**Finding a crystal with a set shear modulus among crystals that contain antimony**

The goal is a shear modulus of 39 GPa, to within 1 GPa, among 15 crystals that contain antimony. Candidates are calculated one after another with AM05 in SIESTA 5.4.2. The candidates and their mean nearest-neighbour distances, as obtained in earlier calculations:

```
candidate	structure	mean nearest-neighbour distance (Å)
GaCu6Sb	Pmm2	2.565
LiLaCdSb2	Pmmm	3.000
GaAlSb2	P-4m2	2.670
PtSb	NiAs type	2.754
AlGaIn2Sb4	P-42m	2.727
SnSb	rock salt	3.059
ScSb	P6_3/mmc	2.873
Al2SbP	P-4m2	2.486
AlGaSbAs	P3m1	2.525
YSb	rock salt	3.062
In4Sb3P	P-43m	2.706
TaAg2SbO6	R-3	2.065
GaIn2Sb3	P3m1	2.756
Ga2SbP	P-4m2	2.480
GaAlSb2	R3m	2.670
```

Earlier results for crystals that contain antimony show that those with a larger mean nearest-neighbour distance mostly have a lower shear modulus. This guides the choice of candidates. LiLaCdSb2 comes first and gives 27 GPa. The result is below the target. We move to a smaller mean nearest-neighbour distance and take GaIn2Sb3 (2.756 Å), which gives 24 GPa. GaIn2Sb3 breaks the rule of thumb: its result lies further from the target, so more than the mean nearest-neighbour distance plays a part. Since that is too low, Ga2SbP, with a smaller mean nearest-neighbour distance of 2.480 Å, is next. Result: 39 GPa. That is the crystal sought. Search complete after three runs.